Which of 9 crystals of three elements reaches a density of 5.295 g/cm³, within 0.100 g/cm³? Each candidate is calculated in turn with vdW-DF-cx+U in VASP.

For all candidates, the mean atomic mass is known in advance:

| candidate | mean atomic mass (u) |
|---|---|
| ZnCdO2 (R3m) | 52.4 |
| MgCO3 (R-3c) | 16.9 |
| MgZnO2 (Cmmm) | 30.4 |
| KGdTe2 (R-3m) | 112.9 |
| ZrW2O8 (P-3m1) | 53.4 |
| CaCO3 (R-3c) | 20.0 |
| ZnCdTe2 (R3m) | 108.2 |
| KLuTe2 (R-3m) | 117.3 |
| ZrMo2O8 (P-3m1) | 37.4 |

In crystals of three elements, as earlier results show, the density mostly rises with the mean atomic mass, being higher where the mean atomic mass is higher, and the choice follows this. First, MgCO3 is calculated, giving 2.995 g/cm³. Since the result is too low, KGdTe2 is taken next, with its higher mean atomic mass of 112.9 u. It gives 5.315 g/cm³. This crystal matches the target, and the search ends here.